The mean nearest-neighbour distance of Mg2Si (antifluorite) depends on the pressure. Runs with PBE in CP2K are used to find where it comes to 2.711 Å, within 0.004 Å. Runs can only be done at 0, 1.5, 3, 4.5 and 6 GPa. Nothing in between is available.

Starting at 0 GPa, the calculation returns 2.754 Å.

We know that pressure usually brings the atoms closer together. With the value so far too high, the next setting to try is 3 GPa. It gives 2.709 Å. This meets the tolerance, which ends the search after two runs.